I want to know at which biaxial strain in the (001) plane the volume per atom of Sn4Pb2Se3S3 (P2/m) reaches 27.133 Å³, within 0.020 Å³. I answer this with MACE-MPA-0 calculations in MACE. The available runs cover -0.8, 0, +0.8 and +1.6 % and nothing in between.

The run at 0 % comes out at 27.292 Å³. At this point the value was too high, and it is known that stretching a crystal usually gives it more volume. Following that, I tried -0.8 %, which gave 27.137 Å³. This result meets the target within the tolerance, and two runs were enough.